The goal is a band gap of 1.35 eV for AlGaIn2S5O (Cm), give or take 0.02 eV. The question is what strain along [010] under uniaxial stress gets there. We use HSE06@PBE calculations in GPAW to find out. Before these calculations, the structures had been relaxed with r2SCAN. Runs were possible at a fixed set of settings only. These were -3.6, -2.4, -1.2 and 0 %.

We start at 0 %. The result is 1.46 eV. With -2.4 %, the value is 1.30 eV. This setting comes next because the first run, at one end of the range, gave a value that was too high. Only one side was left to try. A linear estimate from the last two results points to about -1.6 %. We run the closest setting, -1.2 %, and get 1.39 eV. No setting hits the target. -2.4 % and -1.2 % sit next to each other, and their results bracket 1.35 eV. Both miss by more than the tolerance allows. -1.2 % comes closest, at 1.39 eV. Drawing a straight line between them puts the target near -1.7 %.